To find the pressure at which NbAu2 (P6/mmm) has a lattice parameter a of 4.567 Å (within 0.004 Å), I ran a series of PBEsol calculations with the unnamed code. Only 0, 4, 8 and 12 GPa are available as settings for the runs.

A first calculation at 4 GPa comes out at 4.591 Å.

Because pressure usually shortens the lattice parameters, a result that is too high points toward 8 GPa. Running that setting gives 4.565 Å.

The result is within the tolerance, which ends the search after two runs.